The aim of this part of the work was to locate the strain along [0001] under uniaxial stress for which the minimum direct gap of YScAl2In2N6 (P3m1) equals 1.90 eV within a tolerance of 0.01 eV. The calculations were carried out with PBE in CP2K. The geometries underlying these results were relaxed with PBEsol in a preceding step. Since runs are possible only at -0.5, 0, +0.5 and +1 %, the answer is restricted to these values.

At 0 %, the initial run gives 1.95 eV. This value is too high, and since a single run does not show in which direction to proceed, a second calculation was performed at −0.5 %, giving 2.00 eV.

A straight line through the last two results reaches the target at about +0.50 %. The nearest available setting is +0.5 %, which gives 1.90 eV. This value lies within the tolerance, so the search was complete after three runs.